Candidates: 10 crystals that contain silicon. Target: a band gap of 3.1 eV, within 0.1 eV. Method PBE+U, code SIESTA 5.4.2, one candidate per run. From earlier calculations, the mean nearest-neighbour distance values are as follows.

```
candidate	mean nearest-neighbour distance (Å)
TiSiO4 (C2)	1.723
Mg2SiO4 (spinel)	1.805
SiCO4 (I-4)	1.444
Si2GeO6 (C2)	1.661
Ca2ZnCoSi4O12 (C2)	1.753
TiSiO4 (F-43m)	1.673
Si2GeSnO8 (Immm)	1.851
ZrSiO4 (F-43m)	1.698
ZrSiO4 (Cmmm)	1.873
SnSiO4 (F-43m)	1.687
```

Among crystals that contain silicon, a larger mean nearest-neighbour distance mostly goes with a smaller band gap, according to earlier results. The search uses this.

For ZrSiO4 (Cmmm), the first candidate, the band gap comes out as 1.3 eV. To bring the value up, Ca2ZnCoSi4O12 is taken next, with a smaller mean nearest-neighbour distance of 1.753 Å. It gives 3.0 eV. The target value 3.1 eV is met by this crystal, and the search stops.